The question addressed here is which of 8 crystals that contain boron has a minimum direct gap of 6.143 eV, within 0.100 eV. The minimum direct gap is calculated for one candidate at a time with PBEsol in VASP. For each candidate the mean nearest-neighbour distance is known from prior calculations, as set out below.

| candidate | structure | mean nearest-neighbour distance (Å) |
|---|---|---|
| GaInBP3 | P3m1 | 2.20 |
| B5SbAs4 | R3m | 2.08 |
| ScIn3B2N6 | Cm | 1.77 |
| Sc3BN4 | Pm | 1.83 |
| ScAl4BN6 | P3m1 | 1.82 |
| KBe2BO3F2 | R32 | 1.60 |
| B4C3 | R-3m | 1.61 |
| AlGaB2N4 | Amm2 | 1.69 |

In crystals that contain boron, a larger mean nearest-neighbour distance has usually been associated with a smaller minimum direct gap. This observation, limited to crystals that contain boron, guides the order in which candidates are examined. The initial candidate, Sc3BN4, gives a value of 0.940 eV. This result is too low, so a crystal with a smaller mean nearest-neighbour distance is taken next: B4C3, whose mean nearest-neighbour distance is 1.61 Å. It gives 2.211 eV. As the result is too low, KBe2BO3F2 is chosen next, its mean nearest-neighbour distance of 1.60 Å being smaller. It produces 6.175 eV. KBe2BO3F2 meets the target with a value of 6.175 eV. The search required three runs.